Finding the biaxial strain in the (001) plane that gives Fe2Ni3Pt3 (C2/m) the wanted volume per atom

At which biaxial strain in the (001) plane does the volume per atom of Fe2Ni3Pt3 (C2/m) reach 13.005 Å³, within 0.020 Å³? We answer this with PBE calculations in VASP 6.6.1. We can run the calculations only at -1, 0, +1 and +2 %.

At +2 %, the first calculation yields 13.470 Å³. With the value too high, we turn to 0 %, because stretching a crystal usually gives it more volume. This run gives 13.148 Å³.

From the last two runs, a linear estimate gives about -0.9 %. The nearest setting we can use is -1 %, and it gives 12.992 Å³. That is close enough to the target of 13.005 Å³, and the search ends.

The following table collects the runs described above in the order in which they were carried out.

```json
[
  {"strain (%)": 2, "volume per atom (Å³)": 13.470},
  {"strain (%)": 0, "volume per atom (Å³)": 13.148},
  {"strain (%)": -1, "volume per atom (Å³)": 12.992}
]
```